### Which biaxial strain in the (010) plane yields the wanted strain normal to the plane in HfTi3O8 (Cmmm)

At what biaxial strain in the (010) plane does the strain normal to the plane of HfTi3O8 (Cmmm) reach 0.7 %, within 0.1 %? Calculations with CHGNet 0.3.0 in the chgnet package answer this. Calculations can be done for -1.5, -0.75, +0.75 and +1.5 % and for no other setting.

A first calculation at −0.75 % gives 0.3 %. So far the result is too low. We know that a crystal that is stretched in a plane usually gets thinner across it. That points to −1.5 %, which gives 0.7 %. The target is 0.7 %, and this result lies within the tolerance. We stop here.